So here's the problem: for TaNO (P2_1/c), what strain along [100] under uniaxial stress gives a minimum direct gap of 2.30 eV, to within 0.01 eV? We'll work it out with PBE calculations in CP2K. We can only run the calculation at a fixed set of settings, namely 0, +1, +2 and +3 %.

Our first setting is 0 %, and it gives 2.20 eV. So the opening run was at the edge of the range, and it gave too low a value. There is no room to go further out, which means every remaining candidate is on one side. We take +2 % next and get 2.27 eV. A linear estimate from the last two points puts the target near +2.9 %. So we go to +3 %, the closest available setting, and get 2.30 eV. So the answer is +3 %, where the result is 2.30 eV. It took three runs to get there.